Runs with LDA in Elk 10.4.9 were carried out on GeTe (R3m) to find the strain along [11-20] under uniaxial stress that gives a band gap of 0.381 eV, within 0.004 eV. The structures used here had been relaxed beforehand with PBEsol. The choice of setting is confined to 0, +0.5, +1 and +1.5 %, as runs cannot be performed anywhere else.

A first run was made at 0 %, giving 0.433 eV. The first run used an extreme setting and gave too high a value. The search can therefore proceed in one direction only, and +1 % is selected next. The result is 0.381 eV. As the target is reached within the tolerance, the search is stopped. Two runs were made in all.